We want to find the thickness of a film with (11-20) faces that brings the mean nearest-neighbour distance of B3SbP2 (P3m1) to 1.989 Å, give or take 0.001 Å, using PBE in VASP. Runs can be done at 5.1, 6.8, 8.5 and 10.2 Å, but not at any setting in between or beyond.

At 6.8 Å, the first result is 1.977 Å. That is too low, and one run does not show which way to go, so a second run is made at 10.2 Å. It gives 1.989 Å. That meets the target of 1.989 Å. The search is complete after two runs.